Finding the pressure at which BaTi2PbO6 (Fm-3m) reaches a target density

At which pressure the density of BaTi2PbO6 (Fm-3m) comes to 7.46 g/cm³, within 0.03 g/cm³, is settled here by calculations with PET-MAD-S 1.6 in UPET. Only the settings 0, 4, 8, 12 and 16 GPa were available for the runs.

Starting at 0 GPa, the calculation gives 7.17 g/cm³. It is known that pressure raises the density. With the present value too low, the next run therefore uses 8 GPa, which yields 7.47 g/cm³. The tolerance is satisfied at this point, which concludes the search.